### Progress report: searching crystals of space group P-4m2 for a chosen elastic constant C11

Using PBEsol in VASP, we calculate the elastic constant C11 of 9 crystals of space group P-4m2 one at a time until we find one at 106.0 GPa, within 5.0 GPa. For each candidate, the mean nearest-neighbour distance is known from previous calculations, as listed below.

| candidate | mean nearest-neighbour distance (Å) |
|---|---|
| Al2Ga2Sb3P | 2.57 |
| ZrHfGe2O8 | 1.93 |
| Zn4Se3S | 2.40 |
| ZnCd2HgS4 | 2.46 |
| SiGe3 | 2.42 |
| LiAl3As2Se2 | 2.45 |
| ZnCd2HgTe4 | 2.75 |
| ZnCd2HgSe4 | 2.57 |
| YScN2 | 2.15 |

Among crystals of space group P-4m2, a larger mean nearest-neighbour distance has mostly gone together with a lower elastic constant C11 in earlier results. That trend helps decide which candidate to try next.

We started with YScN2, which gives 197.7 GPa. The target lies lower, so we went to a crystal with a larger mean nearest-neighbour distance: LiAl3As2Se2, at 2.45 Å, which gives 107.7 GPa. This crystal is the one we were looking for, so the search stops here.